# Finding the shear strain between [1-100] and [11-20] that gives WSeS (P6_3mc) a chosen mean nearest-neighbour distance

For WSeS (P6_3mc), we look for the shear strain between [1-100] and [11-20] that gives a mean nearest-neighbour distance of 2.4303 Å, to within 0.0010 Å. Each run is a PET-MAD-S 1.6+D3(BJ) calculation in UPET. We can carry out runs at 0, +1.5, +3 and +4.5 % and at no other settings.

The search opens with a run at +1.5 %, which gives 2.4427 Å. The value is too high, but from one run we cannot tell the direction. So we try 0 %, which gives 2.4496 Å. The last two points, joined by a straight line, reach the target at about +4.2 %. At +4.5 %, the nearest setting, the result is 2.4306 Å. That is close enough to the target of 2.4303 Å, so we stop.